### Screening crystals that contain molybdenum by shear modulus

The question is which of 10 crystals that contain molybdenum has a shear modulus of 102.1 GPa, within 3.0 GPa. The shear modulus is calculated with PET-MAD-S 1.6 in UPET, one candidate at a time. Each candidate has a known formation energy from previous calculations. The table shows these values.

```
candidate    structure  formation energy (eV/atom)
Ta2Mo2Si7Ge       P4mm                      -0.378
HfWMoC2            R3m                      -0.289
Ti2TaMo3        P4/mmm                      -0.112
TaW2Mo2C5         P3m1                      -0.247
TaW2MoSi8         P2/m                      -0.358
WMo7              P2/m                       0.001
W2Mo5             R-3m                      -0.001
Ta2WMo2           C2/m                      -0.082
TiMoN2            Pnnm                      -1.164
WMoSiGe3          Amm2                      -0.061
```

Among crystals that contain molybdenum, a higher formation energy usually goes with a lower shear modulus. The search uses this to pick the next candidate. For TaW2Mo2C5, the first candidate, the shear modulus is 198.6 GPa. The result is above the target. The next candidate should have a higher formation energy. That is WMo7, at 0.001 eV/atom, which gives 102.3 GPa. This matches the target of 102.1 GPa within the tolerance. The search ends with this crystal.